The task is to find which of 14 crystals of space group R3m that contain selenium has a maximum zone-centre phonon frequency without LO shift of 250.3 cm⁻¹, give or take 8.0 cm⁻¹. Each candidate is calculated in turn with rVV10, using the unnamed plane-wave code.

Previous calculations have established the volume per atom of every candidate. These values are collected in the following table.

\begin{tabular}{lr}
\hline
candidate & volume per atom (Å³) \\
\hline
BiSbTeSe2 & 30.96 \\
HgSnTeSe & 28.92 \\
Sc2TeSe2 & 26.34 \\
CdSnTeSe & 28.81 \\
GeBi2Se4 & 29.08 \\
Al2TeSe & 28.77 \\
Sc2GeTe2Se2 & 27.20 \\
GeSb2Te3Se & 31.30 \\
GeBiSbSe4 & 27.81 \\
InSbSe3 & 27.36 \\
ZnSnTeSe & 29.65 \\
TiSe2 & 22.68 \\
GeSnTeSe & 29.27 \\
ReSeS & 19.52 \\
\hline
\end{tabular}

The choice of candidates is guided by what earlier results show for crystals of space group R3m that contain selenium: a larger volume per atom usually comes with a lower maximum zone-centre phonon frequency without LO shift. First in line is InSbSe3, with a result of 191.2 cm⁻¹. This is too low, so the next candidate should have a smaller volume per atom: Sc2TeSe2, with 26.34 Å³. It gives 264.5 cm⁻¹. A linear estimate from the two latest results suggests a volume per atom of roughly 26.54 Å³. Among those not yet tried, Sc2GeTe2Se2 is nearest, with 27.20 Å³. Its result is 248.9 cm⁻¹. The target of 250.3 cm⁻¹ has now been reached closely enough, and this crystal ends the search after three runs.